This section follows a search for the share of S replaced by Se that gives BaAg2GeS4 (I-42m) a lattice parameter a of 6.823 Å, within 0.020 Å, the lattice parameter a being calculated with r2SCAN in VASP 6.6.1. The calculations, however, can be carried out only at the settings 0, 25, 50, 75 and 100 %, and the answer must therefore be sought among these values.

A first calculation at 50 % yields 6.995 Å. This is too high, and since a single run does not show which way to go, a second run is made at 75 %. It gives 7.068 Å. The last step went the wrong way, so the next run is made on the other side, at 25 %. It gives 6.905 Å. Moving on in the same direction, as the last step did not go far enough, we reach 0 %, where the calculation gives 6.825 Å. The value is within the tolerance, so the search stops at this point.